Finding the biaxial strain in the (110) plane that gives CuAg3I4 (P-43m) a set volume per atom

Task: find the biaxial strain in the (110) plane at which the volume per atom of CuAg3I4 (P-43m) reaches 34.110 Å³ within 0.040 Å³, using PBE calculations in VASP. Runs are possible only at 0, +0.8, +1.6 and +2.4 %.

First, at +1.6 %, the result is 34.602 Å³. Value too high. Since stretching a crystal usually gives it more volume, next: +0.8 %, giving 34.350 Å³. A straight line through the last two runs reaches the target near +0.04 %. The nearest available setting, 0 %, gives 34.097 Å³. The target of 34.110 Å³ is met within the tolerance, and the search stops here.